Task: find the strain along [001] under uniaxial stress at which BaTiO3 (cubic perovskite) has a band gap of 3.12 eV ± 0.01 eV, using G0W0@PBEsol in VASP 6.6.1. Geometries come from an earlier relaxation with PBEsol. You can run the calculation at 0, +1.5, +3 and +4.5 %, but at no other setting.

At 0 %, the first result is 3.18 eV. The first run used an end setting of the range and its result was too high, so only settings on one side remain. The next is +3 %, which gives 3.06 eV. The linear estimate from the last two runs is about +1.5 %, so the next run is at +1.5 %, the closest available setting: 3.12 eV. The result is close enough to 3.12 eV, and the search ends here.